Calculations with optB88-vdW, done in CP2K 2026.2, are used to find the biaxial strain in the (0001) plane at which the mean nearest-neighbour distance of HfSiC2 (P3m1) comes to 1.949 Å, within a tolerance of 0.001 Å. For reference, the available settings are -1.6, -0.8, 0, +0.8 and +1.6 %, and no others.

We begin at −0.8 %, which gives 1.952 Å. A value that is too high calls for a change of setting, and stretching a crystal usually moves its atoms apart. The next choice is −1.6 %, with a result of 1.949 Å. This falls within the tolerance, so the search is complete.